I wanted to find the biaxial strain in the (0001) plane at which the density of MgZnO2 (R-3m) reaches 5.382 g/cm³, within 0.009 g/cm³, using rigid-ion Morse calculations in LAMMPS. Only the settings 0, +0.8, +1.6 and +2.4 % are open to me for calculations.

The first run, at 0 %, gave 5.440 g/cm³.

So far the result is too high. It is known that stretching a crystal usually lowers its density. On that basis I continued with +1.6 %, which gave 5.323 g/cm³.

From a straight line through the last two runs I expected the target near +0.79 %. The run at +0.8 %, the nearest setting, gave 5.381 g/cm³.

The result lies within the tolerance of the target, so no further runs are needed.